# Picking out one of the crystals that contain tin by its band gap

The question is which of 8 crystals that contain tin reaches a band gap of 2.9 eV, give or take 0.1 eV. Each candidate gets its own PBEsol calculation in GPAW. Earlier calculations give us the mean nearest-neighbour distance for each candidate, listed here:

```
candidate            mean nearest-neighbour distance (Å)
SiSn (I2_12_12_1)                                 2.4964
SnO2 (P6_322)                                     1.9291
Hf2TiSnO8 (Immm)                                  2.0095
MnCoSn (P6_3/mmc)                                 2.5297
HfSi2SnO8 (I-4m2)                                 1.7206
Li2AgSn2 (I4_1/amd)                               2.7355
GaGeSn2 (Cm)                                      2.7285
Li2CuSn (F-43m)                                   2.6982
```

So to pick the next candidate, we lean on what earlier results show for crystals that contain tin: those with a larger mean nearest-neighbour distance mostly have a smaller band gap.

We begin with SnO2 and get a band gap of 2.1 eV.

Too low. Next is HfSi2SnO8, whose mean nearest-neighbour distance is smaller at 1.7206 Å, and it gives 2.9 eV.

So this is the crystal we were looking for.